The task is to identify, among 10 crystals that contain nitrogen, a crystal whose band gap equals 0.420 eV within 0.100 eV. Calculations are performed with r2SCAN+D3(BJ) in the unnamed plane-wave code for one candidate at a time. The structures used here were not relaxed in the present calculations but had previously been relaxed with PBE. For every candidate the mean atomic mass is known in advance, and it is given in the table below.

```
candidate	structure	mean atomic mass (u)
AlGa2N3	R3	35
ScAlN2	C2	25
Sc2AlN3	C2/m	26
Nb2V2CN3	Cm	43
ScAlGa2N4	Pm	33
ScGaN2	C2	36
GaIn5N6	Cm	61
Ga3InN4	Cm	48
Sc2InN3	C2/m	41
V3Bi3N8	Pm	64
```

For crystals that contain nitrogen, earlier results indicate that a higher mean atomic mass mostly comes with a smaller band gap, so the next candidate is picked accordingly.

The first candidate is AlGa2N3, for which the band gap comes out as 2.870 eV. To bring the value down toward the target, a crystal with a higher mean atomic mass is chosen next: V3Bi3N8, at 64 u, which gives 0.466 eV. This crystal thus meets the target within the tolerance, which concludes the search after two runs.